We search 11 crystals of space group I-42m for a formation energy of -3.2132 eV/atom, within 0.1000 eV/atom, running r2SCAN in the unnamed plane-wave code for one candidate at a time. From earlier calculations, the mean nearest-neighbour distance of each candidate is already known:

```
candidate	mean nearest-neighbour distance (Å)
Ag2HgSiTe4	2.6433
Zr3HfS8	2.5058
W3P	2.4623
Zr3HfSe8	2.6347
CdAu2SiTe4	2.6416
YTiAl2O6	1.9336
MgCd2HgSe4	2.6075
Al4GeSb2Se	2.5268
Zr3HfO8	2.0672
Cu2ZnSnS4	2.3203
In4SbAsP2	2.6229
```

For crystals of space group I-42m, earlier results show that the formation energy is mostly higher where the mean nearest-neighbour distance is larger. We let this guide the search. First up is Al4GeSb2Se, which gives -0.3262 eV/atom. The value is above the target. A smaller mean nearest-neighbour distance is therefore sought, and YTiAl2O6 (1.9336 Å) is calculated next, giving -3.2594 eV/atom. The value is within the tolerance, so the search ends with this crystal after two runs.